## Finding the strain along [0001] under uniaxial stress that gives In3AsPN (P3m1) the wanted mean nearest-neighbour distance

For In3AsPN (P3m1), we search for the strain along [0001] under uniaxial stress that gives a mean nearest-neighbour distance of 2.4032 Å, within 0.0004 Å. Each run uses PET-OMat-S in UPET 0.3.1. The workflow accepts only -1.5, -0.75, 0, +0.75 and +1.5 % as settings, so the answer has to come from this list.

At 0 %, the first calculation yields 2.4007 Å. With the value too low, we turn to +1.5 %, because stretching a crystal usually moves its atoms apart. This run gives 2.4053 Å.

A straight line through the last two runs reaches the target at about +0.82 %. The nearest available setting is +0.75 %, which gives 2.4030 Å. This lies within the tolerance, so the search stops here after three runs.

The following table collects the runs described above in the order in which they were carried out.

```
strain (%)  mean nearest-neighbour distance (Å)
0                                        2.4007
1.5                                      2.4053
0.75                                     2.4030
```